### Searching crystals of four elements for a target effective electron mass

The question is which of 10 crystals of four elements has an effective electron mass of 0.33 mₑ, within 0.02 mₑ. The effective electron mass is calculated with TPSS in VASP 6.6.1, one candidate at a time. The input structures had been relaxed with PBEsol.

Each candidate has a known minimum direct gap from previous calculations. The table shows these values.

| candidate | minimum direct gap (eV) |
|---|---|
| Li2TaNbO6 (R-3) | 3.12 |
| Ga5SbAs2P2 (I-4m2) | 0.66 |
| Sr2VGaO6 (Fm-3m) | 1.62 |
| Si2GeSnO8 (Pm) | 2.50 |
| Zr2GeSnO8 (Cmm2) | 2.70 |
| HfSi2SnO8 (Pm) | 2.52 |
| ZrHfPb2O6 (I4mm) | 2.65 |
| Y3AlIn2N6 (P31m) | 0.99 |
| Sc2AlBiO6 (P-6m2) | 2.16 |
| GaB2Sb2As (Imm2) | 1.15 |

For crystals of four elements, earlier data link minimum direct gap and effective electron mass. A larger minimum direct gap mostly comes with a larger effective electron mass. The search follows this link.

1. Candidate one is Li2TaNbO6. Its calculated effective electron mass is 0.62 mₑ.
2. This is too high. So a crystal with a smaller minimum direct gap is next: Si2GeSnO8, with 2.50 eV. It gives 0.33 mₑ.

This crystal meets the target. No further candidates were checked.